## Searching crystals with the cubic perovskite structure for a target elastic constant C44

Which of 14 crystals with the cubic perovskite structure reaches an elastic constant C44 of 41 GPa within 5 GPa? I address this with MACE-MPA-0 calculations in MACE, one candidate after another. The formation energy of each candidate is known from earlier calculations and is listed in the table below.

| candidate | formation energy (eV/atom) |
|---|---|
| CaNbO3 | -2.80 |
| SrTaO3 | -3.02 |
| SrHfSe3 | -1.45 |
| MgTaO3 | -2.39 |
| BaTaO3 | -3.00 |
| SiPbO3 | -1.88 |
| LaAlO3 | -3.46 |
| TiInO3 | -2.20 |
| TaPbO3 | -2.21 |
| CaTaO3 | -2.92 |
| SrZrO3 | -3.35 |
| KPbBr3 | -1.35 |
| SrGeS3 | -0.77 |
| SrPbO3 | -1.77 |

I guide the selection by a trend seen in earlier results for crystals with the cubic perovskite structure: a higher formation energy mostly comes with a lower elastic constant C44. For the first candidate, TiInO3, the calculation gives 71 GPa. The value lies above the target, so I select SrPbO3, with a higher formation energy of -1.77 eV/atom. I find 44 GPa. I therefore take this crystal as the one I was looking for, since its result meets the target within the tolerance. In total I made two runs.